At which biaxial strain in the (100) plane does Ga5In3TeSe7 (Cm) have a density of 5.12 g/cm³, to within 0.01 g/cm³? We address this with PBE+D3(BJ) calculations in GPAW. Runs were possible only at the settings 0, +0.8, +1.6 and +2.4 %.

We begin at 0 %. The result is 5.28 g/cm³. The result so far is too high. It is known that stretching a crystal usually lowers its density. The next run therefore uses +1.6 %. It gives 5.17 g/cm³.

By a linear estimate, the target lies at roughly +2.33 %. The run is made at +2.4 %, the nearest available setting. It returns 5.12 g/cm³. The result is within the tolerance. No further runs are needed.